Using GPAW 26.7.0 at the PBE+D3(BJ) level, I search for the pressure that brings the lattice parameter c of SnS2 (CdI2 type) to 5.340 Å, with a tolerance of 0.010 Å. Calculations were feasible at 0, 1.5, 3, 4.5 and 6 GPa and at no other setting.

The initial run at 0 GPa gives a value of 5.788 Å. At this point my result was too high. It is known that pressure usually shortens the lattice parameters, so the next setting I chose was 1.5 GPa, and it yielded 5.598 Å. A straight line through the last two runs reaches the target at about 3.5 GPa. The nearest available setting is 3 GPa, which gives 5.475 Å. Following a straight line through the last two runs, the target should lie near 4.6 GPa. The nearest available setting, 4.5 GPa, gives 5.382 Å. Moving on in the same direction to 6 GPa, since the last step fell short, I find 5.308 Å. I could not find a setting that reaches 5.340 Å within the tolerance. The neighbouring settings 4.5 GPa and 6 GPa bracket the target, yet both miss it. I report 6 GPa as the closest, at 5.308 Å, and a straight line between the two results crosses the target at roughly 5.4 GPa.

The runs are summarized below in the order in which they were made.

| pressure (GPa) | c (Å) |
|---|---|
| 0 | 5.788 |
| 1.5 | 5.598 |
| 3 | 5.475 |
| 4.5 | 5.382 |
| 6 | 5.308 |